PBEsol calculations in VASP are used to find the share of S replaced by Te that gives ZnS (zinc blende) a maximum zone-centre vibration frequency of 288 cm⁻¹. A result within 7 cm⁻¹ counts as a match. The choice of setting is limited to 0, 25, 50, 75 and 100 %.

The search starts at 75 %. The result there is 261 cm⁻¹. The value lies below the target. A second point is needed. At 100 %, the result is 184 cm⁻¹.

Moving that way made things worse. The other side is tried next, at 25 %. The result is 290 cm⁻¹. The search ends here, after three runs. The result is within the tolerance.